Goal: an ionisation energy of 4.6 eV (tolerance 0.2 eV) among 14 films with (010) faces. Method: HSE06@PBE in GPAW 26.7.0, one candidate per run. I took the structures from an earlier relaxation at the PBEsol level.

From earlier calculations I already have the band gap for every candidate, as shown in the following table.

| candidate | crystal structure | film | band gap (eV) |
|---|---|---|---|
| GaInN2(010) | Cm | 6.7 Å | 1.810 |
| GeSnO4(010) | P2_1/c | 9.8 Å | 2.783 |
| Al3InAs4(010) | Cm | 6.1 Å | 0.916 |
| Y2Si2O7(010) | P2_1/c | 10.8 Å | 5.900 |
| Ga5As3P2(010) | Cm | 3.9 Å | 2.321 |
| Li2PdO2(010) | Immm | 5.7 Å | 3.031 |
| BaS2(010) | C2/c | 4.7 Å | 3.075 |
| CsInTe3(010) | P2_1/c | 19.9 Å | 1.761 |
| GeTe2O6(010) | P2_1/c | 10.3 Å | 3.967 |
| GaIn4AsP4(010) | Cm | 6.2 Å | 1.099 |
| LiYO2(010) | P2_1/c | 6.1 Å | 4.307 |
| BiF3(010) | Pnma | 3.6 Å | 5.683 |
| Sr3As4(010) | Fdd2 | 13.3 Å | 1.192 |
| Nb2O5(010) | Pmmn | 12.9 Å | 3.092 |

I guide the choice by a trend seen in earlier results for films with (010) faces: those with a larger band gap mostly have a higher ionisation energy. I began with Li2PdO2(010), whose ionisation energy I calculated as 5.4 eV. To bring the value down, I picked Ga5As3P2(010), with a smaller band gap (2.321 eV), and got 5.7 eV. Contrary to the rule of thumb, Ga5As3P2(010) lies further from the target. The band gap is evidently not all that counts, and I went on with further candidates. Since the value exceeds the target, I took Sr3As4(010), whose band gap is smaller at 1.192 eV. The result was 3.7 eV. The two latest results, joined by a straight line, point to a band gap of roughly 1.700 eV. I chose CsInTe3(010), whose band gap of 1.761 eV is closest, and got 4.7 eV. This is the crystal the search was meant to find, and no further candidates need checking.